### Which of the crystals that contain aluminium has the wanted minimum direct gap

Out of 10 crystals that contain aluminium, we want one whose minimum direct gap comes to 1.023 eV, with a tolerance of 0.100 eV. The minimum direct gap is computed with PBE in VASP, one candidate after another. Structure relaxation was done beforehand, using r2SCAN. For every candidate, the mean atomic mass is known beforehand and listed here.

```
candidate    structure  mean atomic mass (u)
ScAlO3             R3c                    24
SrHfAl2O6        I-42m                    42
YAl2N3          P2_1/m                    31
SrTiAl2O6        I-42m                    29
SrAl2SnO6        I-42m                    36
AlIn2As3         I-4m2                    80
ScAlN2           P-6m2                    25
ScAlN2           I-42d                    25
AlGa3Sb2As2       Pmm2                    79
SrZrAl2O6        I-42m                    33
```

Among crystals that contain aluminium, a higher mean atomic mass mostly goes with a smaller minimum direct gap, according to earlier results. That helps us decide which candidate to try. For ScAlN2 (P-6m2), the first crystal we try, the result is 1.772 eV. To bring the result down, we choose SrAl2SnO6, whose mean atomic mass of 36 u is higher. Its result is 0.984 eV. This is the crystal we were looking for, so the search stops here.